Crystals that contain tellurium: selection by effective hole mass

Calculations with LDA in GPAW with local orbitals are made for one candidate after another, to find which of 10 crystals that contain tellurium has an effective hole mass of 0.545 mₑ within 0.009 mₑ. Structural relaxation had been carried out earlier with rev-vdW-DF2, not with the method of these calculations.

Values of minimum direct gap from prior calculations are available for all candidates:

\begin{tabular}{lrr}
\hline
candidate & structure & minimum direct gap (eV) \\
\hline
GeBi4Te7 & P-3m1 & 0.40 \\
Sn4TeSe3 & Pm & 0.67 \\
Ge4TeSe3 & Cmc2\_1 & 0.64 \\
Y2Ge2Te5 & P-3m1 & 0.91 \\
GeSnTeSe & P2\_1/m & 0.42 \\
Zn2SnTe3 & P3m1 & 1.00 \\
Ge2Sn2TeS3 & Pm & 0.50 \\
Zn2PbTe3 & P3m1 & 1.21 \\
W3MoTe8 & P-6m2 & 0.86 \\
WMoTe2Se2 & Cm & 0.93 \\
\hline
\end{tabular}

For crystals that contain tellurium, previous results indicate that the effective hole mass is mostly larger where the minimum direct gap is larger. Candidates are chosen accordingly.

The search begins with W3MoTe8. Its effective hole mass is calculated as 0.525 mₑ. As the value is below the target, Y2Ge2Te5 is tried next, having a larger minimum direct gap (0.91 eV). It yields 0.539 mₑ. This crystal fulfils the requirement. No further candidates are examined.